The aim is a density of 4.16 g/cm³ (tolerance 0.01 g/cm³) for Ti2WSnS8 (C2/m), to be reached by varying the strain along [001] under uniaxial stress. Calculations use PBE in CP2K 2026.2. No setting other than -2, -1, 0, +1 and +2 % can be sampled.

The search begins at +1 %, with a result of 4.19 g/cm³.

The value obtained so far is too high. It is known that stretching a crystal usually lowers its density, so the search moves to +2 % and obtains 4.16 g/cm³. No further adjustment is required, as this result meets the tolerance.